I look for the pressure that gives Nb3Sn (Cu3Au type) a lattice parameter a of 4.198 Å, within 0.002 Å. Method: r2SCAN, run in VASP. My choice is limited to 0, 1.5, 3 and 6 GPa.

I start at 3 GPa. It gives 4.187 Å. Current result: too low. Because pressure usually shortens the lattice parameters, the next setting is 1.5 GPa. It gives 4.199 Å. This is close enough to 4.198 Å. The search ends after two runs.